The question in this section is which of 13 crystals of space group P6_3mc has a Young's modulus of 101.1 GPa, to within 7.0 GPa. The Young's modulus was calculated one candidate at a time with PBE in VASP. Earlier calculations give the mean nearest-neighbour distance for every candidate, as shown in the following table.

| candidate | mean nearest-neighbour distance (Å) |
|---|---|
| CaIn2SbP | 2.827 |
| MgCd2S3 | 2.516 |
| SiGe | 2.415 |
| Ga2InSb3 | 2.727 |
| ZnO | 2.004 |
| Ga2InN3 | 1.993 |
| MgCd2Te3 | 2.844 |
| Be2HgS3 | 2.164 |
| MgBeSe2 | 2.330 |
| CdO | 2.231 |
| CdS | 2.570 |
| TaSiC2 | 1.970 |
| MgHgTe2 | 2.837 |

The choice of candidates was guided by earlier results for crystals of space group P6_3mc, in which a larger mean nearest-neighbour distance is mostly accompanied by a lower Young's modulus.

The first candidate is MgCd2S3, and its Young's modulus comes out as 48.0 GPa. As this is too low, a crystal with a smaller mean nearest-neighbour distance was needed, and CdO, at 2.231 Å, gives 53.5 GPa. The result falls short of the target, so ZnO was chosen for its smaller mean nearest-neighbour distance (2.004 Å). It gives 112.5 GPa. Since the result is too high, I moved to Be2HgS3, whose mean nearest-neighbour distance is larger at 2.164 Å, and this gives 96.6 GPa. This lies close enough to the target of 101.1 GPa, so the search ended with this crystal after four runs.